GeSe (rock salt): finding the pressure that gives the wanted lattice parameter a

Here we look for a pressure that brings the lattice parameter a of GeSe (rock salt) to 5.5429 Å. The tolerance is 0.0030 Å. The runs use WC in Quantum ESPRESSO. Keep the available settings in mind. They are 0, 0.5, 1 and 2 GPa, and nothing in between.

The first run, at 0 GPa, gives 5.5689 Å. With the value too high, we look to what we know: pressure usually shortens the lattice parameters. This points to 1 GPa, which gives 5.5424 Å. Good, that is within the tolerance. No more runs are needed.